For MgZn4Te4Se (Imm2), the strain along [001] under uniaxial stress was sought at which the calculated volume per atom equals 27.796 Å³ within 0.020 Å³. All runs used PET-MAD-S 1.6+D3(BJ) in UPET. Only the settings -2.4, -1.2, 0, +1.2 and +2.4 % were accessible in the calculations.

The search begins at 0 %, where the result is 27.692 Å³. The value obtained so far is too low. Since stretching a crystal usually gives it more volume, the next run uses +2.4 %, which gives 27.872 Å³. A straight line through the last two runs reaches the target at about +1.4 %. The nearest available setting is +1.2 %, which gives 27.782 Å³. This lies within the tolerance, so the search ends here.